Required biaxial strain in the (100) plane for a given volume per atom of ZrNiSi2 (Pmn2_1)

I want to know at what biaxial strain in the (100) plane the volume per atom of ZrNiSi2 (Pmn2_1) comes to 14.31 Å³, within 0.02 Å³, and I determine this from PBE calculations run in CP2K 2026.2. I can run the calculation at -1.5, -0.75, 0, +0.75 and +1.5 % and at no other setting.

My first setting was +0.75 %, which gives 14.63 Å³. The value so far is too high. Since stretching a crystal usually gives it more volume, I moved to -0.75 %, which gave 14.38 Å³.

The straight line through the last two results meets the target at about -1.17 %. At -1.5 %, the closest setting, the result is 14.26 Å³. No setting meets the target. The target of 14.31 Å³ lies between the results for -1.5 % and -0.75 %, which are neighbours, but neither is within tolerance. The closest is -1.5 % with 14.26 Å³. A straight line between the two results reaches 14.31 Å³ at about -1.19 %.